The biaxial strain in the (010) plane at which the volume per atom of Ga3Sb2P (Imm2) attains 25.23 Å³, within 0.06 Å³, was located by means of r2SCAN calculations in VASP 6.6.1. Runs are available at -3.6, -2.4, -1.2 and 0 % and at no other settings.

At 0 %, the initial run gave a value of 25.67 Å³. The next setting, -2.4 %, was selected on physical grounds: the value so far was too high, and stretching a crystal usually gives it more volume. This run gave 24.80 Å³. A straight line through the last two points reaches the target at about -1.2 %. The nearest available setting is -1.2 %, which gave 25.22 Å³. The result is within the tolerance, and no further runs were needed. In total the search took three runs.

The following table gathers every run mentioned in this section, arranged in the order in which each was made.

```
strain (%)  volume per atom (Å³)
0                          25.67
-2.4                       24.80
-1.2                       25.22
```